For ZrHfW2Mo2 (Imm2), we search for the pressure that brings the volume per atom to 17.315 Å³, allowing a deviation of 0.040 Å³. All runs use PBEsol in VASP 6.6.1. Only the following settings are available for runs: 0, 3, 6 and 9 GPa.

A first calculation at 0 GPa yields 17.852 Å³. The value so far is too high. Since pressure lowers the volume per atom, the next setting should be 3 GPa. The run at 3 GPa gives 17.617 Å³. A straight line through the last two runs reaches the target at about 6.9 GPa. The nearest available setting is 6 GPa, which gives 17.396 Å³. The last step went the right way but not far enough, so we go further, to 9 GPa. This gives 17.188 Å³. We are left with two neighbouring settings, 6 GPa and 9 GPa, whose results bracket the target of 17.315 Å³ without either falling within the tolerance. The closer result belongs to 6 GPa: 17.396 Å³. A straight line through both results meets the target at about 7.2 GPa.